At which share of Ga replaced by Al does the mean nearest-neighbour distance of GaN (wurtzite) come to 1.903 Å, within 0.003 Å? We run MACE-MPA-0+D3(BJ) calculations in MACE to find out. At present the workflow accepts just the settings 0, 16.7, 50, 83.3 and 100 %.

Our first run uses 0 % and returns 1.948 Å. At the outermost setting the first run gives a value that is too high. The remaining candidates all lie on one side, and the next run, with 16.7 %, gives 1.924 Å. We keep the direction and extend the step to 50 %. The result is 1.903 Å. The value is close enough to 1.903 Å, so no further runs follow.